Which of 10 films with (100) faces that contain nitrogen has an ionisation energy of 5.597 eV, within 0.050 eV? The ionisation energy is calculated for one candidate at a time with PBEsol in Quantum ESPRESSO.

From earlier calculations, the candidates have the following band gaps.

```json
[
  {"candidate": "Ga5P4N(100)", "crystal structure": "Imm2", "film": "7.4 Å", "band gap (eV)": 1.4},
  {"candidate": "La4H3N3(100)", "crystal structure": "P2/m", "film": "18.0 Å", "band gap (eV)": 1.3},
  {"candidate": "GaInN2(100)", "crystal structure": "Pmn2_1", "film": "5.0 Å", "band gap (eV)": 0.6},
  {"candidate": "GaNO4(100)", "crystal structure": "I-4", "film": "6.8 Å", "band gap (eV)": 2.5},
  {"candidate": "Sr2CN2Cl2(100)", "crystal structure": "C2/m", "film": "9.5 Å", "band gap (eV)": 3.5},
  {"candidate": "AlB2PN2(100)", "crystal structure": "Imm2", "film": "5.3 Å", "band gap (eV)": 0.3},
  {"candidate": "Mg2SiSnN4(100)", "crystal structure": "I-4", "film": "4.7 Å", "band gap (eV)": 0.9},
  {"candidate": "Ga3AsN2(100)", "crystal structure": "Imm2", "film": "3.4 Å", "band gap (eV)": 2.3},
  {"candidate": "AlB2N3(100)", "crystal structure": "I-4m2", "film": "5.4 Å", "band gap (eV)": 1.9},
  {"candidate": "Al4N3F3(100)", "crystal structure": "C2", "film": "8.1 Å", "band gap (eV)": 1.5}
]
```

Among films with (100) faces that contain nitrogen, a larger band gap has mostly gone with a higher ionisation energy in earlier results. The choice of candidates follows this rule.

AlB2PN2(100) is taken first and gives 4.417 eV.

Too low, so the search turns to a larger band gap, choosing Al4N3F3(100) (1.5 eV), which gives 4.804 eV.

Since the value is too low, Ga3AsN2(100) follows, with its larger band gap of 2.3 eV. The result is 5.605 eV.

This crystal meets the criterion, and the search concludes after three runs.